To find the biaxial strain in the (0001) plane that gives Al3Ga2Sb4P (R3m) a mean nearest-neighbour distance of 2.6190 Å (within 0.0020 Å), we ran a series of PET-OMat-S calculations in UPET. For this question, the choice is limited to -1, 0, +1 and +2 %, since those are the only settings at which runs are possible.

Starting at 0 %, we obtain 2.5932 Å. At this point the result is too low. It is known that stretching a crystal usually moves its atoms apart. Following that, the next run uses +2 %, and the value there is 2.6181 Å. That meets the target within the tolerance, which ends the search after two runs.